From 14 crystals that contain gallium, a crystal is to be identified whose volume per atom is 20.162 Å³, within 0.700 Å³. The volume per atom is obtained one candidate at a time from r2SCAN calculations in the unnamed plane-wave code.

The candidates are listed below together with their known mean atomic mass.

```json
[
  {"candidate": "YGa2BN4 (P3m1)", "mean atomic mass (u)": 36.90},
  {"candidate": "Y5GaN6 (P-6m2)", "mean atomic mass (u)": 49.86},
  {"candidate": "Ba5SrGaBiO2 (Pmm2)", "mean atomic mass (u)": 108.50},
  {"candidate": "Ga2O3 (R3m)", "mean atomic mass (u)": 37.49},
  {"candidate": "Al5Ga3Sb4As4 (Cm)", "mean atomic mass (u)": 70.68},
  {"candidate": "Al3Ga2InP6 (P3m1)", "mean atomic mass (u)": 43.42},
  {"candidate": "AlGa2In3N6 (Cm)", "mean atomic mass (u)": 49.58},
  {"candidate": "Ti2GaPt2Sb (I-42d)", "mean atomic mass (u)": 112.90},
  {"candidate": "AlGa2InP4 (Amm2)", "mean atomic mass (u)": 50.64},
  {"candidate": "GaAlP2 (P3m1)", "mean atomic mass (u)": 39.66},
  {"candidate": "Ga3CuP2Te2 (P-4m2)", "mean atomic mass (u)": 73.73},
  {"candidate": "Ga2In2Sb2AsP (Cm)", "mean atomic mass (u)": 89.81},
  {"candidate": "LaGaNi2Si (I4mm)", "mean atomic mass (u)": 70.82},
  {"candidate": "Ga2InP3 (C222)", "mean atomic mass (u)": 57.86}
]
```

Since earlier results for crystals that contain gallium show that a higher mean atomic mass mostly accompanies a larger volume per atom, this relation serves as a guide in choosing among the candidates. The first crystal calculated is Al3Ga2InP6, with a result of 21.281 Å³. Since the value is too high, a candidate with a lower mean atomic mass is chosen, namely GaAlP2 (39.66 u). The calculation gives 20.426 Å³. The search is thus complete: this crystal meets the requirement within the tolerance.